Problem: determine the share of Si replaced by Sn that gives SiGe3 (R3m) a lattice parameter c of 6.88 Å ± 0.02 Å. Method: LDA, as run in CP2K. Only the settings 0, 33.3, 66.7 and 100 % can be computed.

At 0 %, the starting point, the result is 6.78 Å.

An extreme setting was used first, and the value it produced is below the target. Because no setting lies further out, the search proceeds inward to 33.3 %, which gives 6.88 Å.

The target is reached within the tolerance after two runs, and the search ends here.